### Screening crystals with the wurtzite structure for a target band gap

To find which of 8 crystals with the wurtzite structure reaches a band gap of 7.6 eV (within 0.2 eV), candidates were run one by one with AM05 in SIESTA. All geometries come from an earlier relaxation with PBEsol. Each candidate's mean atomic mass is available beforehand, as listed here.

```
candidate,mean atomic mass (u)
SiGe,50
AlSb,74
MnN,34
BeO,13
BN,12
AlAs,51
BP,21
AlP,29
```

Within crystals with the wurtzite structure, the mean atomic mass and the band gap have tended to move in opposite directions: those with a higher mean atomic mass mostly have a smaller band gap. This informs the choice.

1. Run 1: MnN, with 0.0 eV.
2. That is too low, so a crystal with a lower mean atomic mass is next: BeO, with a mean atomic mass of 13 u. It gives 7.5 eV.

That matches the target of 7.6 eV, and the search ends after two runs.